**Finding a chosen minimum direct gap among films that contain selenium**

Using VASP with PBEsol, candidates among 10 films that contain selenium are calculated one by one until one has a minimum direct gap of 2.51 eV, within 0.08 eV.

Earlier calculations give the mean nearest-neighbour distance of each candidate:

```
candidate           crystal structure                     film  mean nearest-neighbour distance (Å)
MgZn3CdSe5(11-20)                 R3m                    4.1 Å                                2.403
Mg3TeSeS(11-20)                  P3m1                    8.5 Å                                2.499
Zn2BeSeS2(11-20)                 P3m1                    3.7 Å                                2.153
CdSe(11-20)                  wurtzite                   10.8 Å                                2.599
Cd2Pb3Te4Se(11-20)               R-3m                    6.6 Å                                2.855
ZnCdTeSe(110)                       –   9 Å, Se at the surface                                2.528
Mg4TeSe3(010)                      Cm                    6.4 Å                                2.546
Zn6TeSe3S2(100)                    C2                    6.0 Å                                2.332
Hg5Se2S3(110)                       –  10 Å, Se at the surface                                2.526
Cd3TeSeS(100)                    Imm2                    4.4 Å                                2.543
```

For films that contain selenium, earlier results link a larger mean nearest-neighbour distance with a smaller minimum direct gap in most cases. Candidates are picked with this in mind.

Beginning with Mg3TeSeS(11-20) gives 2.31 eV. The result lies below the target. The next candidate therefore has a smaller mean nearest-neighbour distance: MgZn3CdSe5(11-20), at 2.403 Å, which gives 2.47 eV. This crystal fits the target, and the search ends after two runs.